**Setting the strain normal to the plane of AlIn7N8 (Pm) by means of biaxial strain in the (001) plane**

The task is to find the biaxial strain in the (001) plane at which the strain normal to the plane of AlIn7N8 (Pm) reaches -0.756 %, within 0.080 %. Calculations with PET-OMAD-S in UPET answer this. Calculations are available only at -1, -0.5, +0.5 and +1 %.

Run 1 is at -1 % and gives 0.756 %. A result that is too high calls for a change of setting. The change is chosen because a crystal that is stretched in a plane usually gets thinner across it. -0.5 % is taken next. It yields 0.382 %.

A linear estimate gives about +1.02 %. The run is made at +1 %, as close as the settings allow. The result is -0.749 %. The result matches the target of -0.756 % within the tolerance. No further run is needed.